At which biaxial strain in the (001) plane does the density of Si4GeSn (Imm2) reach 3.684 g/cm³, within 0.007 g/cm³? This was determined with PBEsol calculations in SIESTA 5.4.2. At -2.25, -1.5, -0.75 and 0 %, and at no other setting, runs could be performed.

The first run, at 0 %, gives 3.671 g/cm³. Given that stretching a crystal usually lowers its density, and that the value so far is too low, the next setting is -1.5 %. It gives 3.738 g/cm³. As -1.5 % and 0 % give results on either side of the target, the search continues at -0.75 %, which lies between them. The value there is 3.704 g/cm³. No available setting meets the target. Between the neighbouring settings -0.75 % and 0 % the results bracket 3.684 g/cm³, but both lie outside the tolerance. Linear interpolation gives about -0.30 % for the target, and the closest result is that of 0 %, at 3.671 g/cm³.

Below, the complete set of runs described in this section is given in the sequence in which they were made.

```
strain (%),density (g/cm³)
0,3.671
-1.5,3.738
-0.75,3.704
```